### Finding the pressure that gives Al6Cu2Ru (I4/mmm) the wanted mean nearest-neighbour distance

This section asks which pressure gives Al6Cu2Ru (I4/mmm) a mean nearest-neighbour distance of 2.4916 Å, within 0.0020 Å. Each run is a MACE-MPA-0 calculation in MACE 0.3.16. The choice is restricted to the settings 0, 1.5, 3 and 4.5 GPa, since runs are possible at these values only.

The search begins at 4.5 GPa, with a result of 2.4860 Å.

It is well established that pressure usually brings the atoms closer together. With the current value too low, the sensible next choice is 1.5 GPa, and it yields 2.5051 Å.

A straight line through the last two runs reaches the target at about 3.6 GPa. The nearest available setting is 3 GPa, which gives 2.4952 Å.

Settings 3 GPa and 4.5 GPa are neighbours, and the target of 2.4916 Å lies between their results. Both are outside the tolerance, so the search ends here without success. Of the two, 3 GPa is closer, at 2.4952 Å. Joining the two results with a straight line suggests the target would be reached at about 3.6 GPa.

All runs mentioned above appear in the table below, arranged in the order in which they were performed.

| pressure (GPa) | mean nearest-neighbour distance (Å) |
|---|---|
| 4.5 | 2.4860 |
| 1.5 | 2.5051 |
| 3 | 2.4952 |